Among 11 crystals that contain lithium, one with an elastic constant C11 of 36 GPa within 9 GPa is sought. Each candidate is calculated separately using r2SCAN in the unnamed plane-wave code. From earlier calculations, the volume per atom of each candidate is known. The values are given in the following table.

| candidate | structure | volume per atom (Å³) |
|---|---|---|
| LiCo2Si | Heusler | 9.9 |
| LiAl2Co | Heusler | 12.3 |
| Li2TaNbO6 | R-3 | 10.6 |
| NaLiTe | P4/nmm | 25.0 |
| LiIn2BiS2 | I-4m2 | 27.3 |
| Li5TiAs2N | P4/mmm | 13.7 |
| LiAu | CsCl type | 14.8 |
| LiCo2Sn | Heusler | 12.7 |
| LiCuIBr | P3m1 | 26.7 |
| Li3NbS4 | P-43m | 27.9 |
| Li5Zr2 | R-3m | 20.1 |

For crystals that contain lithium, earlier results indicate that the elastic constant C11 is mostly lower when the volume per atom is larger. This rule guided the next choice.

The first candidate is LiIn2BiS2, with an elastic constant C11 of 74 GPa. Too high a value calls for a larger volume per atom. The next candidate, Li3NbS4 with 27.9 Å³, gives 32 GPa. The result matches the target of 36 GPa, so this is the crystal sought. The search took two runs.